Films that contain zinc screened for electron affinity

The target is an electron affinity of 4.31 eV, within 0.05 eV. The candidates are 12 films that contain zinc. They are calculated one after the other with PBEsol in Quantum ESPRESSO 7.5.

Below are the candidates with their band gap, taken from earlier calculations.

| candidate | crystal structure | film | band gap (eV) |
|---|---|---|---|
| ZnCdHgTe3(100) | Imm2 | 9.0 Å | 1.1 |
| ZnBe3O4(110) | Amm2 | 5.1 Å | 3.0 |
| ZnCdHgS3(11-20) | P3m1 | 8.0 Å | 1.4 |
| ZnCdTe2(11-20) | P3m1 | 8.8 Å | 1.8 |
| Zn2CdSe3(11-20) | P3m1 | 6.1 Å | 1.7 |
| Mg2Zn2SeS3(11-20) | P3m1 | 9.8 Å | 2.5 |
| MgZnTe2(11-20) | P3m1 | 4.4 Å | 2.8 |
| CaZn2SbAs(11-20) | P3m1 | 8.5 Å | 0.7 |
| ZnHg2Te2S(010) | Imm2 | 6.6 Å | 0.5 |
| Mg2ZnSnO4(110) | – | 8 Å, Sn at the surface | 1.9 |
| ZnCd4Te5(11-20) | R3m | 4.5 Å | 2.0 |
| ZrZnO3(11-20) | R3c | 7.9 Å | 3.2 |

Earlier results for films that contain zinc show that a larger band gap mostly goes with a smaller electron affinity. This guides the choice among these candidates.

For the first candidate, ZnBe3O4(110), the electron affinity is 3.43 eV.

Below target. We move to a smaller band gap and calculate Zn2CdSe3(11-20), at 1.7 eV. This gives 3.93 eV.

A straight line through the two latest results hits the target at a band gap of roughly 0.7 eV. The best match left is CaZn2SbAs(11-20) with 0.7 eV. Its value is 3.38 eV.

The result for CaZn2SbAs(11-20) moved away from the target, against the rule of thumb. So the band gap is not all that counts. The search continues. Since the result is too low, the next choice is ZnHg2Te2S(010), with a smaller band gap of 0.5 eV. The calculation gives 4.33 eV.

The result matches the target within the tolerance. The search ends with this crystal after four runs.